This section searches 10 crystals that contain magnesium for one whose shear modulus equals 41.88 GPa, allowing a deviation of 2.00 GPa. Each candidate is calculated separately in VASP with PBEsol.

Earlier calculations provide the formation energy for every candidate. These values are collected below.

\begin{tabular}{lr}
\hline
candidate & formation energy (eV/atom) \\
\hline
Mg3ZnCd2Te6 (Cm) & -0.60 \\
Y3Mg2Al (P-3m1) & -0.22 \\
Mg4Te3Se (Pmm2) & -0.91 \\
MgCoF4 (Cmmm) & -2.59 \\
MgSiO3 (Imm2) & -2.73 \\
MgCdSe2 (Pmc2\_1) & -0.89 \\
MgZn3Si4O12 (C2) & -2.47 \\
MgZn2CdS4 (R3m) & -0.89 \\
Mg3HgTe4 (P-43m) & -0.64 \\
MgZn5O6 (P31m) & -1.70 \\
\hline
\end{tabular}

For crystals that contain magnesium, previous results suggest that the formation energy and the shear modulus tend to move in opposite directions: those with a higher formation energy mostly have a lower shear modulus. This serves as a guide in the present search.

1. The search begins with MgSiO3, for which the calculation gives 93.99 GPa.
2. The result is above the target, which points to a crystal with a higher formation energy. For MgCdSe2, with a formation energy of -0.89 eV/atom, the value obtained is 14.59 GPa.
3. A straight line through the last two results places the target at a formation energy of about -1.52 eV/atom. Of the remaining candidates, MgZn5O6 comes nearest, with -1.70 eV/atom, and it gives 40.28 GPa.

As this value is within the tolerance of the target, the search is concluded, and this crystal is the one sought.